The pressure at which Nb (bcc) has a Fermi velocity of 5.99 ×10⁵ m/s (tolerance 0.01 ×10⁵ m/s) is determined from a series of PBEsol calculations with ABINIT 10.8.3. Calculations are available only at 0, 3, 6 and 12 GPa.

At 0 GPa, the calculation yields 5.70 ×10⁵ m/s. Run 1 was placed at a boundary setting and returned a value below the target. All remaining candidates lie on one side of it. The next run, at 6 GPa, returned 5.85 ×10⁵ m/s.

By a linear estimate from the two latest runs, the target lies at about 11.6 GPa. The run is made at 12 GPa, the nearest possible setting, and gives 5.99 ×10⁵ m/s. The deviation from the target 5.99 ×10⁵ m/s is within the tolerance, so the search stops here.